Which pressure brings the entropy at 298 K of PbF2 (fluorite) to 31.3 J/(K·mol of atoms), within 0.2 J/(K·mol of atoms)? Calculations with PET-OMAD-S, done in UPET, settle this. Calculations can be done at 5, 10, 15 and 20 GPa and at no other setting.

The first run, at 10 GPa, gives 32.7 J/(K·mol of atoms). The value is too high. One run does not show the direction. A second run at 15 GPa gives 31.3 J/(K·mol of atoms). This matches 31.3 J/(K·mol of atoms) within the tolerance. The search stops after two runs.